SiGeSn2 (Pmm2): setting the mean nearest-neighbour distance by biaxial strain in the (001) plane

We look for the biaxial strain in the (001) plane that brings the mean nearest-neighbour distance of SiGeSn2 (Pmm2) to 2.584 Å (tolerance 0.002 Å), calculating with PBEsol in GPAW 26.7.0. Settings available for runs: -1.5, 0, +1.5 and +3 %. Intermediate values are not covered.

The first run, at 0 %, gives 2.551 Å. The current result is too low, and stretching a crystal usually moves its atoms apart. The search therefore moves to +3 % and obtains 2.583 Å. This matches the target of 2.584 Å within tolerance. The search stops after two runs.